At which pressure does the minimum direct gap of BAs (zinc blende) reach 3.25 eV, within 0.01 eV? This section answers the question with PBE calculations in VASP 6.6.1. The set of allowed settings is limited to 0, 4, 8, 12 and 16 GPa.

The search begins with a run at 12 GPa, which gives 3.35 eV. We are above the target, but one run cannot tell us the direction. A second run at 4 GPa gives 3.28 eV. The last two runs define a straight line, which crosses the target at about 0.6 GPa. At 0 GPa, the nearest available setting, the result is 3.25 eV. This is within the tolerance, so the search ends after three runs.